Among 13 crystals that contain germanium, one with an effective hole mass of 0.67 mₑ, within 0.09 mₑ, is sought. Calculations use PBE in ABINIT 10.8.3, one candidate per run.

The band gap of each candidate is known from earlier calculations and is listed below.

| candidate | structure | band gap (eV) |
|---|---|---|
| SiGeO4 | I4_1md | 2.68 |
| GeSnO4 | Pnc2 | 1.07 |
| Y2GeS4 | I-4m2 | 1.21 |
| HfGeO4 | I4_1md | 1.86 |
| HfNiGe | half-Heusler | 0.56 |
| Ca3Ga3Ge2SnH3 | R3 | 0.43 |
| Al2Ga2GeO8 | Cm | 2.76 |
| Si3GeC4 | P3m1 | 1.20 |
| GeC7 | P-43m | 2.45 |
| ZrGeO4 | Cmmm | 1.30 |
| Si5GeN8 | Pm | 3.92 |
| HfSi2GeO8 | I-4m2 | 1.28 |
| SiGe | P-6m2 | 0.32 |

Earlier results for crystals that contain germanium show that those with a larger band gap mostly have a larger effective hole mass. This guides the choice of the next candidate. The search starts with SiGeO4: effective hole mass is 1.31 mₑ. The value is too high. HfGeO4, whose band gap is smaller at 1.86 eV, gives 1.81 mₑ. HfGeO4 does not follow the rule of thumb. Its result moved away from the target, so band gap alone does not decide. To bring the value down, HfNiGe (band gap 0.56 eV, so smaller) is tried: 0.51 mₑ. The result is below target. Next is Si3GeC4, with a larger band gap of 1.20 eV, giving 0.61 mₑ. That meets the target within the tolerance. This crystal is the one sought, and the search ends here.